**Finding the right ionisation energy among films that contain zinc**

Among 11 films that contain zinc, one was sought with an ionisation energy of 5.65 eV, within 0.06 eV. The PBEsol+D3(BJ) calculations, run in SIESTA, took one candidate at a time.

Below are the candidates together with their band gap, as found in earlier calculations.

| candidate | crystal structure | film | band gap (eV) |
|---|---|---|---|
| CdZnS2(11-20) | P3m1 | 3.9 Å | 3.0 |
| Mg4ZnO5(001) | Immm | 14.8 Å | 1.9 |
| ZnHgF4(100) | Cmmm | 7.0 Å | 2.2 |
| MgZnO2(11-20) | P3m1 | 6.5 Å | 2.3 |
| Zn3Cd2S5(11-20) | R3m | 7.8 Å | 2.4 |
| ZnSe(110) | zinc blende | 12.0 Å | 1.9 |
| Zn2AsBr(11-20) | R3m | 6.1 Å | 1.6 |
| ZnO(110) | rock salt | 15.1 Å | 0.2 |
| ZnCdO2(100) | Pmn2_1 | 10.2 Å | 0.8 |
| ZnCdSe2(11-20) | R3m | 8.3 Å | 1.8 |
| Zn3SeS2(010) | Imm2 | 11.6 Å | 2.2 |

For films that contain zinc, earlier results suggested that a larger band gap usually meant a higher ionisation energy, so the search followed that lead.

1. First came ZnHgF4(100), and its ionisation energy turned out to be 8.23 eV.
2. Too high, and the search moved to a smaller band gap, choosing ZnO(110) (0.2 eV), which gave 4.94 eV.
3. According to a linear estimate, the target corresponded to a band gap of about 0.6 eV. The best match left was ZnCdO2(100), at 0.8 eV, giving 5.61 eV.

This crystal met the target, and the search ended there.